### Search of crystals of three elements for a given minimum optical phonon frequency

Goal: among 13 crystals of three elements, find one with a minimum optical phonon frequency of 58.07 cm⁻¹, within 4.00 cm⁻¹. Minimum optical phonon frequency is calculated one candidate at a time with SevenNet-0 in SevenNet.

For each candidate, bulk modulus is already known from earlier calculations:

| candidate | bulk modulus (GPa) |
|---|---|
| Al4SnO8 (C2/m) | 152 |
| Ta6CN2 (P-31m) | 274 |
| FeAsI (Pmn2_1) | 117 |
| Co6NiPt (P4/mmm) | 201 |
| TaRh6Mo (P-6m2) | 247 |
| AlAuS2 (P6_3/mmc) | 60 |
| In3As2P (Imm2) | 46 |
| Sc2ZnO4 (spinel) | 144 |
| MnCoB (Cm) | 208 |
| GaInP2 (P-4m2) | 66 |
| Sc4AgPb (P-6m2) | 70 |
| Ti4CrN5 (Immm) | 278 |
| HfNbB2 (R-3m) | 234 |

The choice follows a trend seen before in crystals of three elements. A higher bulk modulus there mostly means a higher minimum optical phonon frequency.

First candidate: FeAsI. Minimum optical phonon frequency: 86.04 cm⁻¹.

Result too high. Next candidate In3As2P, bulk modulus 46 GPa, lower than before. Result 57.19 cm⁻¹.

Target met. This crystal ends the search after two runs.